To find a mean nearest-neighbour distance of 1.9961 Å, within 0.0200 Å, among 11 crystals that contain iron, we calculate the mean nearest-neighbour distance of single candidates in turn, with PBEsol in VASP 6.6.1.

Each candidate's mean atomic mass is already available. The table below collects these values.

| candidate | structure | mean atomic mass (u) |
|---|---|---|
| LiFeS2 | P-3m1 | 31.7 |
| ZnCdFe4O8 | F-43m | 37.8 |
| Fe3Co2 | I4/mmm | 57.1 |
| Mn3Fe5 | Cmm2 | 55.5 |
| NdFePO | P4/nmm | 61.8 |
| Sc3AlFe2O9 | Cmmm | 27.8 |
| Tl2Fe2Ni2Te3S | C2 | 105.3 |
| MnFe2Ni3B6 | Amm2 | 34.0 |
| FeNiPt2 | Cmmm | 126.2 |
| InFeH2O4 | Amm2 | 29.6 |
| Fe2Co3 | C2/m | 57.7 |

For crystals that contain iron, earlier results suggest that mean atomic mass and mean nearest-neighbour distance mostly rise together. A candidate with a higher mean atomic mass is therefore likely to have a larger mean nearest-neighbour distance, and we choose accordingly. The first candidate is Mn3Fe5, and its mean nearest-neighbour distance comes out as 2.3890 Å. This is too high, so we turn to a crystal with a lower mean atomic mass: Sc3AlFe2O9, whose mean atomic mass is 27.8 u. It gives 1.9025 Å. Joining the last two results by a straight line, we expect the target at a mean atomic mass near 33.1 u. The closest remaining candidate is MnFe2Ni3B6 (34.0 u), which gives 1.9532 Å. The last two results, joined by a straight line, reach the target at a mean atomic mass of roughly 39.2 u. ZnCdFe4O8, with 37.8 u, is the nearest candidate left, and its result is 2.0018 Å. This crystal meets the requirement, which completes the search.